This search covers 9 films that contain tin. The aim is a surface energy of 0.68 J/m², with a tolerance of 0.03 J/m², and the surface energy is computed with PBE in VASP for one candidate at a time.

Below are the values of mean nearest-neighbour distance for all candidates, as obtained in earlier calculations.

| candidate | crystal structure | film | mean nearest-neighbour distance (Å) |
|---|---|---|---|
| Sn2Sb2Se5(010) | Cm | 5.9 Å | 2.66 |
| Ni3Sn4(110) | C2/m | 7.8 Å | 2.56 |
| Cu3AuSn4(10-10) | P-3m1 | 7.4 Å | 2.62 |
| MgSnO2(100) | P4/nmm | 4.7 Å | 2.01 |
| Sn2TeSe(11-20) | R-3m | 6.6 Å | 2.98 |
| MgSnN2(11-20) | P3m1 | 3.5 Å | 1.97 |
| SnPb2SeS2(010) | Cm | 6.4 Å | 2.66 |
| CuAg2Sn(100) | Pmmn | 9.4 Å | 2.84 |
| LiCuSn2(11-20) | P-3m1 | 4.2 Å | 2.58 |

Among films that contain tin, a larger mean nearest-neighbour distance has mostly gone together with a lower surface energy in earlier results. That trend helps decide which candidate to try next.

A first run for SnPb2SeS2(010) yields 0.37 J/m². This falls short of the target. A candidate with a smaller mean nearest-neighbour distance is needed, and Ni3Sn4(110), with a mean nearest-neighbour distance of 2.56 Å, gives 1.01 J/m². A linear estimate from the two most recent results gives a mean nearest-neighbour distance of about 2.61 Å. The nearest remaining crystal is Cu3AuSn4(10-10), with 2.62 Å, and it gives 0.70 J/m². This crystal meets the target within the tolerance, so no further candidates were needed after three runs.